Calculations with RPBE in SIESTA were run one candidate at a time to find which of 10 films that contain silicon gives an ionisation energy of 6.4 eV within 0.1 eV. Before these calculations, all structures were relaxed with PBEsol. The band gap of each candidate was already known from earlier calculations and is listed below.

| candidate | crystal structure | film | band gap (eV) |
|---|---|---|---|
| SiO2(100) | P2_1 | 8.7 Å | 5.5 |
| Sr2Si(010) | Pnma | 10.2 Å | 0.5 |
| SiC(10-10) | P6_3mc | 10.7 Å, H-capped | 2.6 |
| Si3Ge2(001) | C2/m | 10.6 Å, H-capped | 1.3 |
| Si3Sn(11-20) | R3m | 8.1 Å, H-capped | 1.3 |
| Si2GeC(010) | Cm | 6.8 Å | 0.3 |
| ZnSiN2(11-20) | R-3m | 5.6 Å | 1.4 |
| Si2Ge3Sn(100) | I-4m2 | 4.0 Å, H-capped | 1.6 |
| Al4SiO8(001) | C2/m | 22.1 Å | 2.7 |
| Si3N4(0001) | P6_3/m | 7.3 Å | 1.8 |

The choice was guided by earlier results for films that contain silicon, among which a larger band gap mostly went with a higher ionisation energy.

A first calculation for Si2Ge3Sn(100) returned 4.6 eV. The value was below the target. Al4SiO8(001) followed, with a larger band gap of 2.7 eV, and yielded 6.4 eV. This crystal satisfied the criterion, and the search was closed.